# Finding the right pressure for a chosen shear modulus in Pt (fcc)

At which pressure does the shear modulus of Pt (fcc) reach 71.41 GPa, within 0.60 GPa? Calculations with PBEsol in VASP can answer this. Runs were possible at a fixed set of settings only. These were 0, 2.5, 5 and 10 GPa.

The search begins at 0 GPa, with a result of 67.88 GPa. The first run sat at one end of the range of settings, and its value was too low. That leaves only settings on one side. The next run uses 5 GPa. It gives 74.41 GPa. Draw a straight line through the last two points. It reaches the target near 2.7 GPa. At 2.5 GPa, the nearest option, the result is 71.15 GPa. The target is reached, and the search ends after three runs.

Below is a list of every run, from first to last.

| pressure (GPa) | shear modulus (GPa) |
|---|---|
| 0 | 67.88 |
| 5 | 74.41 |
| 2.5 | 71.15 |